Goal: find which of 11 films with (110) faces has a band gap of 5.385 eV, within 0.200 eV. We calculate the band gap one candidate at a time with LDA in VASP. Earlier calculations give the mean nearest-neighbour distance for all candidates, collected in this table.

```
candidate,crystal structure,film,mean nearest-neighbour distance (Å)
ScAl2GaN4(110),–,"8 Å, Ga at the surface",2.036
SiO2(110),C222_1,4.3 Å,1.624
GaN(110),–,"8 Å, Ga at the surface",1.884
Si2N2O(110),–,"14 Å, N at the surface",1.652
CdTe(110),zinc blende,13.6 Å,2.751
RuGe(110),CsCl type,12.7 Å,2.540
HfAlAu4(110),–,"9 Å, Hf at the surface",2.707
MgAg(110),CsCl type,6.9 Å,2.759
ZrSiO4(110),I4_1/amd,9.3 Å,1.712
MnZn2Ni(110),P4/mmm,3.7 Å,2.422
BeSe(110),zinc blende,7.2 Å,2.154
```

For films with (110) faces, past results show mean nearest-neighbour distance and band gap mostly moving in opposite directions: a larger mean nearest-neighbour distance, a smaller band gap. That steers the search.

We started with Si2N2O(110). Its band gap comes out at 3.696 eV.

Too low, so we chose SiO2(110), with a smaller mean nearest-neighbour distance of 1.624 Å. It gives 5.514 eV.

That matches 5.385 eV within the tolerance, so this is our crystal.